Target: a density of 8.764 g/cm³ (tolerance 0.010 g/cm³) for ZrHfTiN3 (P-6m2), to be reached by adjusting the biaxial strain in the (0001) plane. Method PBE, code VASP. Runs are possible at -1, -0.5, 0, +0.5 and +1 % only.

Run 1, at 0 %: 8.904 g/cm³. Value too high. The correction follows from the fact that stretching a crystal usually lowers its density, so +0.5 % is run next and gives 8.832 g/cm³. A straight line through the last two runs reaches the target at about +0.97 %. The nearest available setting is +1 %, which gives 8.761 g/cm³. That meets the target of 8.764 g/cm³. Search complete.